Search over biaxial strain in the (001) plane for a chosen band gap of Ca2MgP2H4O10 (P-1)

The question is which biaxial strain in the (001) plane brings the band gap of Ca2MgP2H4O10 (P-1) to 8.097 eV, within 0.020 eV. Each run uses PBE0@PBE in GPAW. The structures used here were relaxed with PBEsol in advance. Available settings for runs: -2, -1, 0, +1 and +2 %, and none in between.

The search starts at 0 % and gets 8.297 eV.

That is too high, and one run does not show which way to go. A second run at +1 % gives 8.205 eV.

A straight line through the last two runs reaches the target at about +2.2 %. The nearest available setting, +2 %, gives 8.109 eV.

That is close enough to 8.097 eV, within tolerance, so no further run is made.